At which biaxial strain in the (001) plane does the minimum direct gap of SnO2 (rutile) come to 1.000 eV, within 0.020 eV? We answer this with calculations using revTPSS in VASP. We restrict the calculations to the settings -3, -2, -1 and 0 %, since the setup admits no others.

We start at 0 % and obtain 0.861 eV.

With the first setting at the edge of the range and its value too low, the search has only one direction to go. It proceeds to −2 %, which gives 1.033 eV.

The runs at −2 % and 0 % enclose the target. We place the next run at −1 % and get 0.945 eV.

The search ends without a match. Settings −2 % and −1 % sit next to each other and their results enclose 1.000 eV, yet both miss the tolerance. The nearer one is −2 % at 1.033 eV. Interpolating linearly between them gives roughly −1.6 %.